Which of 15 films with (110) faces has an ionisation energy of 6.96 eV, within 0.10 eV? We calculate the ionisation energy for one candidate at a time, with r2SCAN+rVV10 in the unnamed code.

Earlier calculations have already provided the band gap of every candidate:

```
candidate,crystal structure,film,band gap (eV)
TiO2(110),I4_1/amd,4.0 Å,2.3
YPtSb(110),half-Heusler,4.6 Å,0.2
MgZnTe2(110),I-42d,20.0 Å,2.6
Y2Si2O7(110),C2/m,16.1 Å,4.8
YScInN3(110),I4mm,7.0 Å,1.2
YTaO4(110),C2/c,14.2 Å,4.5
Pb7SeS6(110),C2/m,8.3 Å,1.4
NaGe2N3(110),Cmc2_1,15.1 Å,2.6
Cs3AlF6(110),Fm-3m,9.8 Å,5.7
Cs2PtBr6(110),–,"8 Å, Br at the surface",1.8
Ba2YNbO6(110),Fm-3m,6.0 Å,2.7
TiNiGe(110),half-Heusler,11.9 Å,0.3
HfNiGe(110),half-Heusler,8.2 Å,0.2
ScInN2(110),P4/mmm,11.4 Å,0.4
BeO(110),P4_2/mnm,11.4 Å,2.2
```

Earlier results show that for films with (110) faces the band gap and the ionisation energy mostly rise together: a larger band gap, a higher ionisation energy. The choice follows this rule.

1. Starting with YTaO4(110), we obtain an ionisation energy of 5.53 eV.
2. The value falls short, so we choose a larger band gap. Cs3AlF6(110), with 5.7 eV, gives 7.01 eV.

This crystal is therefore the one looked for. Search complete after two runs.